The question here is which strain along [100] under uniaxial stress gives YSc2AlN4 (I4/mmm) a mean nearest-neighbour distance of 2.1335 Å, within 0.0010 Å, and we settled it with PBEsol calculations in VASP. Calculations are available only at 0, +1, +2 and +3 %, so the answer is limited to these settings.

A first calculation at 0 % yields 2.1420 Å. With the first run at an extreme setting giving too high a value, there was only one way to go, and +2 % was run next, giving 2.1305 Å. Since the results at 0 % and +2 % bracket the target, the next run was at +1 %, in between. It gives 2.1361 Å. None of the available settings gives a result within the tolerance of the target. The target, 2.1335 Å, sits between the results at the adjacent settings +1 % and +2 %. The closer one is +1 %, at 2.1361 Å, and linear interpolation places the target at roughly +1.5 %.